We seek the pressure that brings the change in volume per atom of Sc2AlP3 (P-6m2) to -6.3 %, within 0.3 %, using r2SCAN calculations in VASP. Runs can be made only at 2.5, 5, 7.5 and 10 GPa.

First result, at 5 GPa, is -4.5 %.

Above the target, with no direction known from a single run. Run 2, at 2.5 GPa: -2.4 %.

A straight line through the last two runs reaches the target at about 7.1 GPa. The nearest available setting is 7.5 GPa, which gives -6.4 %.

-6.4 % at 7.5 GPa is within the tolerance. Search finished after three runs.